**Finding a wanted Fermi velocity among crystals of three elements**

Which of 11 crystals of three elements has a Fermi velocity of 2.60 ×10⁵ m/s, within 0.20 ×10⁵ m/s? You calculate the Fermi velocity for one candidate at a time with vdW-DF-cx in SIESTA. You start from structures that were already relaxed with PBEsol. For each candidate you already know the mean atomic mass, as listed here.

| candidate | mean atomic mass (u) |
|---|---|
| LuIn2Pt (P4/mmm) | 149.9 |
| Fe2NiRu (R-3m) | 67.9 |
| LuCd2Pt (P4/mmm) | 148.7 |
| ZrHfC (R3m) | 93.9 |
| ZnCo2Ge (Heusler) | 64.0 |
| Co2MoGe (Heusler) | 71.6 |
| Fe2NiCu (R-3m) | 58.5 |
| VNiCu (Imm2) | 57.7 |
| ZrHfN2 (P-6m2) | 74.4 |
| TlAgSe2 (R-3m) | 117.5 |
| Mn2CoGe (F-43m) | 60.4 |

Among crystals of three elements, those with a higher mean atomic mass mostly have a higher Fermi velocity in earlier results, and this guides our choice.

The search begins with Fe2NiRu. The calculation yields a Fermi velocity of 2.89 ×10⁵ m/s.

Since the value exceeds the target, ZnCo2Ge comes next, with a lower mean atomic mass of 64.0 u. It gives 2.60 ×10⁵ m/s.

The value is close enough to 2.60 ×10⁵ m/s, so this crystal is the answer.